Determination of the biaxial strain in the (0001) plane at which ScAlN2 (R-3m) attains a prescribed elastic constant C33

The following question is considered: at which biaxial strain in the (0001) plane is an elastic constant C33 of 580 GPa obtained for ScAlN2 (R-3m), within 3 GPa? It is answered by calculations with PBEsol in Quantum ESPRESSO. The settings open to calculation are restricted to -2.4, -1.6, -0.8 and 0 %.

The first run, at 0 %, gives 513 GPa. The first run was made at the outermost setting available, and the value it gave lies below the target. Only settings on one side therefore remain, and the next run is made at −0.8 %, which gives 534 GPa. A linear estimate from the last two runs places the target at about −2.55 %. The run is therefore made at −2.4 %, the nearest available setting, and yields 580 GPa. With this result the target of 580 GPa is reached within the tolerance, and the search is ended.